Which of 12 crystals of space group C2 has a formation energy of -0.5597 eV/atom, within 0.1000 eV/atom? The formation energy is calculated with PBEsol in GPAW, one candidate at a time. Earlier calculations provide the volume per atom for each candidate, as listed in the table.

| candidate | volume per atom (Å³) |
|---|---|
| MgZn3Si4O12 | 11.070 |
| Ti2FeSeS2 | 14.788 |
| Zn2SnPbSb2As2 | 28.462 |
| TeSe5 | 25.168 |
| CdAu10Sn | 17.794 |
| Al6SbAs2P3 | 22.591 |
| Ga3In5Se8 | 25.261 |
| LaLuTa2O8 | 12.639 |
| LiZnPTe2Se2 | 27.020 |
| Hf2Si3Ge | 16.190 |
| SnC3O8 | 9.374 |
| Zn2Cu4GeSnSe8 | 22.120 |

In earlier results for crystals of space group C2, the volume per atom and the formation energy mostly rise together. A larger volume per atom thus points to a higher formation energy. This guides the choice.

For Zn2SnPbSb2As2, the first candidate, the formation energy is -0.0002 eV/atom. This is too high. So a crystal with a smaller volume per atom is next: TeSe5, with a volume per atom of 25.168 Å³. It gives -0.0063 eV/atom. The result is too high. We turn to a smaller volume per atom and choose Al6SbAs2P3 (22.591 Å³). It yields -0.4236 eV/atom. The last two results define a straight line. It meets the target at a volume per atom of about 21.751 Å³. Zn2Cu4GeSnSe8, at 22.120 Å³, is nearest among those left. It yields -0.3520 eV/atom. This result goes the wrong way. By the rule of thumb, Zn2Cu4GeSnSe8 should have come closer. Clearly the volume per atom is not the only factor. The search continues. Since the result is too high, CdAu10Sn comes next. Its volume per atom of 17.794 Å³ is smaller. The calculation gives -0.0819 eV/atom. The calculation for CdAu10Sn moved away from the target. So the rule based on the volume per atom does not always hold. The search proceeds. Since the result is too high, Hf2Si3Ge comes next. Its volume per atom of 16.190 Å³ is smaller. The calculation gives -0.5840 eV/atom. This meets the target of -0.5597 eV/atom, so the search ends here.